At which pressure does the volume per atom of HfTi2NbN4 (P2/m) come to 9.91 Å³, within 0.03 Å³? This is answered with calculations in MACE 0.3.16, using MACE-MPA-0. The available settings are limited to 0, 4, 8, 12 and 16 GPa.

At 0 GPa, the first run gives 10.44 Å³.

At this point the value is too high. The relevant fact is that pressure lowers the volume per atom. This points to 8 GPa as the next setting. The run gives 10.15 Å³.

By a linear estimate, the target lies at about 14.6 GPa. We take the nearest available setting, 16 GPa. The result is 9.90 Å³.

This value is close enough to 9.91 Å³. The search ends after three runs.